Tuning the lattice parameter a of AlGa2In2P5 (R3m) by pressure

To determine the pressure that gives AlGa2In2P5 (R3m) a lattice parameter a of 4.020 Å (within 0.001 Å), I performed calculations with GFN1-xTB in tblite. Calculations are available only at the following settings: 0, 0.5, 1 and 1.5 GPa.

At 0 GPa, the starting point, the result is 4.049 Å. It is known that pressure usually shortens the lattice parameters. With the current value too high, this points me towards 1 GPa, where the result is 4.029 Å. On a linear estimate from the last two runs, the target lies at about 1.45 GPa. The next run was therefore at 1.5 GPa, which is as close as the settings allow, and it gives 4.020 Å. With this result inside the tolerance, no further runs are needed. The search took three runs.